Locating the target band gap in a screen of crystals with the zinc-blende structure

Using revPBE in VASP, we calculate the band gap of 8 crystals with the zinc-blende structure one by one until one reaches 2.10 eV within 0.06 eV. The table lists the volume per atom of each candidate as obtained in earlier calculations.

| candidate | volume per atom (Å³) |
|---|---|
| BeTe | 23.24 |
| InSb | 37.54 |
| GaP | 21.25 |
| InP | 26.99 |
| HgTe | 38.08 |
| GaAs | 24.30 |
| CdS | 26.92 |
| CdTe | 37.50 |

Earlier results show that for crystals with the zinc-blende structure the volume per atom and the band gap mostly move in opposite directions: a larger volume per atom, a smaller band gap. The choice follows this rule.

We start with CdS. Its band gap comes out as 1.11 eV. Since the value is too low, we pick BeTe, whose volume per atom is smaller at 23.24 Å³. The result is 2.14 eV. This is the crystal that was looked for, and the search ends.